Question: at which share of Ga replaced by Al does the formation energy of Ga5Sb2As3 (R3m) reach -0.2932 eV/atom, within 0.0030 eV/atom? Calculations with MACE-MPA-0 in MACE are used to answer it. Runs are available only at 0, 40, 60, 80 and 100 %.

First, at 40 %: -0.2780 eV/atom. That is too high, and one run does not show which way to go. A second run at 0 % gives -0.2420 eV/atom. Drawing a straight line through the last two results puts the target near 57 %. At 60 %, the nearest setting available, the result is -0.2920 eV/atom. That is within tolerance of the target, so the search stops here.